One of 13 crystals that contain tin with a volume per atom of 17.921 Å³, within a tolerance of 0.600 Å³, is sought. The candidates are calculated in turn with PET-OMAD-S, using UPET.

The table below lists the known mean atomic mass of each candidate.

| candidate | structure | mean atomic mass (u) |
|---|---|---|
| Zn2SnO4 | Imma | 45 |
| Ge2SnPb3 | P3m1 | 148 |
| Ag2Sn | antifluorite | 111 |
| InAgSn | Amm2 | 114 |
| LiAuSn | P6_3/mmc | 108 |
| SiGeSn2O8 | Pmmm | 39 |
| SnPbO2 | R3m | 89 |
| LiMgSn | P6_3/mmc | 50 |
| AgAuPd6Sn4 | C2/m | 118 |
| SiSnC | P3m1 | 53 |
| SiSn | Pmma | 73 |
| Si9SnC2 | P3 | 33 |
| SiGe2Sn | R3m | 73 |

For crystals that contain tin, a higher mean atomic mass has mostly been found to go with a larger volume per atom in earlier results, and the choice of the next candidate is guided accordingly.

A value of 10.486 Å³ results for SiGeSn2O8, the first candidate. A crystal with a higher mean atomic mass is needed because the last value is too low. The choice falls on SnPbO2 (mean atomic mass 89 u), which gives 18.097 Å³. This crystal meets the target of 17.921 Å³ within the tolerance and is thus the one that was sought. The search required two runs.